Finding the strain along [11-20] under uniaxial stress that gives TiGeO4 (P-3m1) the volume per atom we want

Our goal here is a volume per atom of 22.62 Å³ for TiGeO4 (P-3m1), within 0.01 Å³. We vary the strain along [11-20] under uniaxial stress and calculate each setting with PBEsol in Quantum ESPRESSO 7.5. We can only run calculations at 0, +0.75, +1.5 and +2.25 %, so those are the settings we have to work with.

The first run, at 0 %, gives 22.58 Å³.

Right now we are too low. Here the physics helps: stretching a crystal usually gives it more volume. That points us to +1.5 %, which gives 22.65 Å³.

A straight line through our last two results says about +0.86 %. We pick +0.75 %, the setting nearest to it, and get 22.62 Å³.

We now hit 22.62 Å³ within the tolerance, which finishes the search after three runs.